Calculations with PBE in VASP 6.6.1 are made, candidate by candidate, to find which of 16 point defects in crystals that contain aluminium reaches a maximum gap near the Fermi level of 3.613 eV within 0.070 eV. For each candidate, the distance to the site's neighbours has been obtained in earlier calculations. The values are as follows.

| candidate | crystal structure | defect | mean distance to neighbours (Å) |
|---|---|---|---|
| Al3Ga2InN6 | Cm | Si-doped, cell of 24 atoms | 1.793 |
| AlInP2 | Cm | Pb-doped, cell of 32 atoms | 2.700 |
| Mg2NbAlO6 | R3 | 12.5% Au | 2.306 |
| AlGa2N3 | P3m1 | Si-doped, cell of 24 atoms | 1.797 |
| AlBN2 | P-4m2 | Pb-doped, cell of 32 atoms | 2.163 |
| AlTlF4 | I4/mcm | Si-doped, cell of 24 atoms | 1.717 |
| AlGaInP3 | P3m1 | Ge-doped, cell of 24 atoms | 2.409 |
| Al5GaAs6 | Pmm2 | 20% Mg | 2.630 |
| AlGaIn2N4 | P3m1 | Si-doped, cell of 32 atoms | 1.852 |
| AlH3 | R-3c | Sn-doped, −1.6% biaxial strain in the (0001) plane, cell of 64 atoms | 1.889 |
| AlP | zinc blende | S-doped, cell of 54 atoms | 2.455 |
| Al2Ga3As5 | Imm2 | Hg-doped, cell of 30 atoms | 2.634 |
| Al2GaN3 | R3 | Fe-doped, cell of 48 atoms | 1.973 |
| GaAlAs2 | Cm | Sn-doped, cell of 24 atoms | 2.668 |
| AlCuS2 | I-42d | Si-doped, cell of 32 atoms | 2.328 |
| Al2Ga3As2P3 | Cm | S-doped, cell of 30 atoms | 2.467 |

A trend is known from earlier results for point defects in crystals that contain aluminium: a larger distance to the site's neighbours mostly goes with a smaller maximum gap near the Fermi level. It is applied here to guide the choice.

The first candidate is S-doped AlP, with a calculated maximum gap near the Fermi level of 1.623 eV. With the result too low, Si-doped AlTlF4 is calculated next, as its distance to the site's neighbours of 1.717 Å is smaller. The value obtained is 3.623 eV. This is the crystal that was looked for. The search is concluded after two runs.